### Searching crystals of space group I4_1/amd for a wanted band gap

The question was which of 10 crystals of space group I4_1/amd had a band gap of 3.87 eV, within 0.20 eV. We calculated the band gap one candidate at a time, with PBEsol in the unnamed plane-wave code.

Earlier work had computed the formation energy for all candidates. The values follow.

```
candidate  formation energy (eV/atom)
ThSi2                         -0.6764
Li2ZnO4                       -0.5790
SrAg2O2                       -1.1676
TaB2                          -0.7047
CaAg2O2                       -1.1562
HfCdN2                        -0.7967
CaCr2O4                       -2.2837
TaAlO4                        -2.8975
LuAsO4                        -2.4087
BaAg2O2                       -1.1638
```

Earlier results for crystals of space group I4_1/amd showed a pattern. Those with a higher formation energy mostly had a smaller band gap. This guided the choice.

1. The first candidate was Li2ZnO4. Its band gap came out as 0.00 eV.
2. The value fell short, so we moved to a lower formation energy. TaAlO4, at -2.8975 eV/atom, gave 3.82 eV.

The crystal matched the target. We stopped here.